We want to know at what biaxial strain in the (001) plane the volume per atom of ZnCdTe2 (Pmm2) comes to 31.71 Å³, give or take 0.02 Å³. To find out, we run PET-MAD-S 1.6 in UPET 0.3.1. Runs can only be done at the following settings: 0, +0.5, +1 and +1.5 %.

We start at +1 % and get 31.98 Å³.

We know that stretching a crystal usually gives it more volume. With the current value too high, that points towards 0 %, and the run there gives 31.71 Å³.

The result lies within the tolerance, which completes the search.